A numerical search through crystals that contain tellurium for a wanted volume per atom

Which of 9 crystals that contain tellurium has a volume per atom of 27.70 Å³, within 0.30 Å³? I calculate the volume per atom candidate by candidate with PBE in VASP 6.6.1. The candidates and their known mean atomic masses:

| candidate | structure | mean atomic mass (u) |
|---|---|---|
| Cd5TeSeS3 | Imm2 | 86 |
| Sn4TeSeS6 | R3m | 73 |
| ZnCo2Te4 | spinel | 99 |
| Sc2Sn2Te4Se | Cm | 102 |
| ScInGeTe4 | I-4m2 | 106 |
| MgSnTeSe | R3m | 87 |
| Cd6Te5S | Cm | 112 |
| Ba2WTeO8 | I-4 | 60 |
| InTe2 | P-3m1 | 123 |

Earlier results for crystals that contain tellurium show that those with a higher mean atomic mass mostly have a larger volume per atom. I use this to guide the choice of the next candidate.

For the first candidate, Cd6Te5S, the result is 34.42 Å³. The value is above the target. I move to Cd5TeSeS3, whose mean atomic mass is lower (86 u), and obtain 28.69 Å³. The last value is too high. I continue with Sn4TeSeS6, whose mean atomic mass of 73 u is lower, and get 26.14 Å³. Search closed without a match. From the results so far and the rule that guided the search, the wanted crystal should have a mean atomic mass between 73 u and 86 u, but none of the untried candidates falls in that range. The closest result was that of Cd5TeSeS3, at 28.69 Å³.